# Which biaxial strain in the (110) plane gives Zr3HfO8 (I-42m) the wanted density

The task is to find the biaxial strain in the (110) plane at which Zr3HfO8 (I-42m) has a density of 7.39 g/cm³, to within 0.01 g/cm³. The calculations use PBEsol in the unnamed plane-wave code. The choice of settings is limited to -1.5, -0.75, 0, +0.75 and +1.5 %.

At 0 %, the first calculation yields 7.26 g/cm³. The value so far is too low. Since stretching a crystal usually lowers its density, the next run uses −0.75 %. It gives 7.33 g/cm³. The linear estimate from the last two runs is about −1.39 %. We use the closest setting, −1.5 %, and get 7.40 g/cm³. The deviation from the target of 7.39 g/cm³ is within the tolerance, so no further runs are needed.

All runs from this section are collected in the following table in the order they were carried out.

| strain (%) | density (g/cm³) |
|---|---|
| 0 | 7.26 |
| −0.75 | 7.33 |
| −1.5 | 7.40 |